The aim is the pressure at which TiPtGe (half-Heusler) has a Young's modulus of 173 GPa, to within 1 GPa. Calculations use PBEsol in VASP. Only the settings 0, 3, 6 and 12 GPa are available for calculation, and no values in between can be run.

At 0 GPa, the first calculation gives 171 GPa. The first run used the setting at one end of the range, and its result was too low. Only settings on one side remain, so the next run used 3 GPa, which gave 176 GPa. Between the adjacent settings 0 GPa and 3 GPa the result crosses 173 GPa, but neither lands within the tolerance, so no available setting fits. The nearest result is 171 GPa, from 0 GPa. A straight line through both results meets the target at roughly 1.2 GPa.